### Finding the strain along [0001] under uniaxial stress that gives Mg5Co9P7 (P-6) a set volume per atom

The task is to set the strain along [0001] under uniaxial stress so that the volume per atom of Mg5Co9P7 (P-6) is 12.22 Å³, give or take 0.01 Å³. We use PBEsol calculations in VASP. Only the following settings are possible for the runs: -2, -1, 0, +1 and +2 %.

We begin with a run at 0 %. It gives 12.17 Å³.

The result was too low, so the setting had to change. From physics, stretching a crystal usually gives it more volume. This points to +1 %, which gave 12.22 Å³.

This is within the tolerance of the target, so the search ends.